### Finding the pressure that gives YVSe2O2 (P-4m2) a target mean nearest-neighbour distance

Calculations with PBE in Quantum ESPRESSO are used to find out at which pressure the mean nearest-neighbour distance of YVSe2O2 (P-4m2) equals 2.228 Å, to within 0.001 Å. Runs are available only at the following settings: 0, 1.5, 3 and 6 GPa.

The first run, at 0 GPa, gives 2.240 Å. Because pressure usually brings the atoms closer together, and the value so far is too high, the workflow moves to 3 GPa. This run gives 2.228 Å. This result is within the tolerance, so the search ends here.